This section searches for the pressure at which Cu2Ag3AuSn2 (Amm2) has a lattice parameter c of 9.5237 Å, within 0.0200 Å. The runs use PBEsol in VASP. The data set covers 0, 5, 10, 15 and 20 GPa and no intermediate settings.

The first run, at 0 GPa, gives 9.9469 Å. So far the result is too high, and pressure usually shortens the lattice parameters. This points to 5 GPa as the next setting. It gives 9.8126 Å. A straight line through the last two runs reaches the target at about 15.8 GPa. The nearest available setting is 15 GPa, which gives 9.6090 Å. A linear estimate from the previous two runs gives about 19.2 GPa. Next comes 20 GPa, the nearest available setting, with 9.5293 Å. That result is close enough to 9.5237 Å, and the search stops after four runs.

Each run mentioned so far is given below, in order of execution.

```
pressure (GPa),c (Å)
0,9.9469
5,9.8126
15,9.6090
20,9.5293
```